Among 11 crystals of three elements, the search looks for one whose band gap comes to 1.713 eV, give or take 0.100 eV, calculating candidates one by one with PBEsol in GPAW. Before these calculations, the crystal structures had been relaxed with a different method, PBE. For every candidate, the mean atomic mass is known in advance and given in the following table.

```json
[
  {"candidate": "TaAlO4 (P-4m2)", "mean atomic mass (u)": 45},
  {"candidate": "YAgO2 (P-6m2)", "mean atomic mass (u)": 57},
  {"candidate": "Zn3Se2S (Imm2)", "mean atomic mass (u)": 64},
  {"candidate": "Ga3As2P (Imm2)", "mean atomic mass (u)": 65},
  {"candidate": "Hf2InC (P6_3/mmc)", "mean atomic mass (u)": 121},
  {"candidate": "ZrHfO4 (P2_1/m)", "mean atomic mass (u)": 56},
  {"candidate": "AgBiS (Pnma)", "mean atomic mass (u)": 116},
  {"candidate": "ScIn5N6 (Cm)", "mean atomic mass (u)": 59},
  {"candidate": "ZnGeO3 (Ibam)", "mean atomic mass (u)": 37},
  {"candidate": "HfCdO3 (R32)", "mean atomic mass (u)": 68},
  {"candidate": "ZnGeN2 (Pna2_1)", "mean atomic mass (u)": 42}
]
```

Among crystals of three elements, the mean atomic mass and the band gap tend to move in opposite directions in earlier results, so a higher mean atomic mass points to a smaller band gap. This helps decide where to look. For ScIn5N6, the first crystal tried, the result is 0.326 eV. The result falls short, which calls for a crystal with a lower mean atomic mass. The choice falls on ZnGeO3, at 37 u, and the calculation gives 2.271 eV. Joining the last two results with a straight line points to a mean atomic mass of about 43 u. Among those still untried, ZnGeN2 (42 u) is nearest, and its result is 1.660 eV. This result is close enough to the target of 1.713 eV, which makes this crystal the one sought.